There are 12 crystals of space group R3 to choose from, and the goal is a minimum direct gap of 3.27 eV within 0.10 eV. Candidates are calculated in turn with PBE in CP2K. All geometries come from an earlier relaxation with PBEsol.

The following list gives the mean atomic mass of each candidate, known in advance.

| candidate | mean atomic mass (u) |
|---|---|
| AlFe2SbO6 | 35.6 |
| Y3SbO6 | 48.4 |
| NaLiHfMoO6 | 40.0 |
| BaZrFe2O6 | 43.6 |
| Zr3Si3N8 | 33.6 |
| MgZnGe2O6 | 33.1 |
| Mg2SiGeO6 | 24.5 |
| YSc3O6 | 32.0 |
| Li2ZrTeO6 | 32.9 |
| Zn2SiSnO6 | 37.4 |
| Ce2SnPbO6 | 70.2 |
| TiZn2SnO6 | 39.3 |

For crystals of space group R3, earlier results link a higher mean atomic mass to a smaller minimum direct gap in most cases. This is used to pick the next candidate.

I started with Zr3Si3N8 and got a minimum direct gap of 2.49 eV. The last result lies below the target. Going to a lower mean atomic mass, the choice is Mg2SiGeO6 with 24.5 u, giving 4.77 eV. A straight line through the last two results puts the target at a mean atomic mass of about 30.5 u. Of the remaining candidates, YSc3O6 comes closest with 32.0 u, and it gives 4.37 eV. To bring the value down, the next candidate has a higher mean atomic mass: MgZnGe2O6 (33.1 u). The result is 3.06 eV. Too low. The next candidate is Li2ZrTeO6, whose mean atomic mass is lower at 32.9 u, and it gives 3.21 eV. That matches the target within the tolerance, so the search stops with this crystal.